At which pressure does the density of SiO2 (rutile) reach 4.42 g/cm³, within 0.01 g/cm³? Calculations with LDA in VASP can answer this. Runs were possible at a fixed set of settings only. These were 0, 2, 4 and 8 GPa.

We start at 0 GPa. The result is 4.31 g/cm³. The search tries 4 GPa next and gets 4.36 g/cm³. The reason for this choice is simple. The value was too low, and pressure raises the density. A linear estimate puts the target at roughly 8.8 GPa. We try 8 GPa, the nearest setting, and get 4.42 g/cm³. The value is within the tolerance. No further runs are needed.